The task: find, among 9 crystals that contain chlorine, a crystal whose band gap is 2.7 eV, within 0.1 eV. Each candidate gets its own rVV10 calculation in Quantum ESPRESSO. The calculations start from crystal structures that PBE+D3(BJ) has already relaxed.

The table lists the mean atomic mass of each candidate, which we already know.

```
candidate,structure,mean atomic mass (u)
LuScCl6,R3,54.08
MgCl2,CdI2 type,31.74
Zr2Br7Cl,P1,77.72
ZrCl4,P2/c,46.60
YScCl6,R3,43.32
ZrHfBr3Cl5,P1,68.67
ScGaCl6,R3,40.92
ZrHfBr4Cl4,P2,73.11
Zr2Br5Cl3,P1,68.83
```

For crystals that contain chlorine, earlier results link a higher mean atomic mass to a smaller band gap in most cases. We let this steer the search.

We begin the search with MgCl2 and obtain 5.4 eV. The value is too high. Next comes Zr2Br7Cl, whose mean atomic mass of 77.72 u is higher, and it gives 2.7 eV. The result lies within the tolerance of the target, which makes this the crystal we seek.